The task is to pick, from 9 crystals of three elements, one with a minimum direct gap of 1.3 eV, allowing 0.1 eV either way. The minimum direct gap of each candidate is calculated with MS2 in GPAW 26.7.0, one at a time. Before these calculations, the structures had been relaxed with another method, HSE06.

To guide the search, we can use the mean atomic mass of each candidate, which is already known and given in the table.

| candidate | structure | mean atomic mass (u) |
|---|---|---|
| NaAlTe2 | I-42d | 76 |
| TiSiO4 | I-4m2 | 23 |
| CdGeP2 | I-42d | 62 |
| NaGaO2 | R-3m | 31 |
| AlAuTe2 | I-42d | 120 |
| LuYN2 | P-3m1 | 73 |
| KTaO3 | R-3 | 54 |
| TiGeO4 | I-4m2 | 31 |
| KGaO2 | R-3m | 35 |

Earlier results for crystals of three elements show that those with a higher mean atomic mass mostly have a smaller minimum direct gap. We used this to guide our choice of candidates. The calculation for LuYN2, the first candidate, gives 0.8 eV. This is too low, so we next take a crystal with a lower mean atomic mass: CdGeP2, whose mean atomic mass is 62 u. It gives 1.3 eV. This is the crystal we were looking for, so the search ends here after two runs.